Which of the crystals of four elements reaches a target net spin moment per atom

Which of 12 crystals of four elements has a net spin moment per atom of 1.218 μB, within 0.040 μB? We calculate the net spin moment per atom candidate by candidate with rSCAN in VASP. We take the crystal structures as relaxed with PBEsol and do not relax them again. Before the search starts, we list the density of states near the Fermi level of each candidate from earlier calculations.

```
candidate            DOS within 0.2 eV of the Fermi level (states/eV per atom)
HfTiCrN3 (Imm2)                                                           0.30
MnNiRhSn (F-43m)                                                          0.70
LaRuBi2O6 (R3)                                                            0.37
La2ScRuO6 (Fm-3m)                                                         0.31
VPb2BiO6 (P4/mmm)                                                         0.06
HfFeNO (R3m)                                                              0.45
CsSrFe4As4 (C2/m)                                                         0.59
Hf3Co3SiGe2 (P-62m)                                                       0.51
HfCrCN (R3m)                                                              0.28
VSiSnC (P3m1)                                                             0.34
Ca3TiAs2C (P-6m2)                                                         0.50
MnFe6CoNi2 (P4mm)                                                         0.68
```

Earlier results indicate that, among crystals of four elements, the net spin moment per atom is mostly larger when the density of states near the Fermi level is higher. We let this guide the search.

1. We start with VPb2BiO6. The calculation gives 0.103 μB.
2. The result lies below the target. We move to a higher density of states near the Fermi level and choose VSiSnC (0.34 states/eV per atom), which yields 0.846 μB.
3. The last two results define a line that meets the target at a density of states near the Fermi level of roughly 0.48 states/eV per atom. We choose Ca3TiAs2C, with 0.50 states/eV per atom, and get 0.198 μB.
4. The result for Ca3TiAs2C moves away from the target, against the rule of thumb. The density of states near the Fermi level is not all that counts. We continue the search. To raise the result, we pick MnNiRhSn, whose density of states near the Fermi level is higher at 0.70 states/eV per atom. The calculation gives 1.200 μB.

With its value inside the tolerance around the target of 1.218 μB, this crystal completes the search after four runs.